For GaInP2 (P3m1), we look for the pressure at which the lattice parameter a equals 4.041 Å within a tolerance of 0.002 Å. The answer is found by running GFN1-xTB calculations in tblite 0.8.0 at several settings. The settings available for runs are 0, 0.5, 1 and 1.5 GPa, and each run uses exactly one of them.

The search begins at 0 GPa, where the result is 4.062 Å.

The value so far was too high, and since pressure usually shortens the lattice parameters, the search moved to 1 GPa, which gave 4.042 Å.

That result lies close enough to the target of 4.041 Å, and no further runs were needed.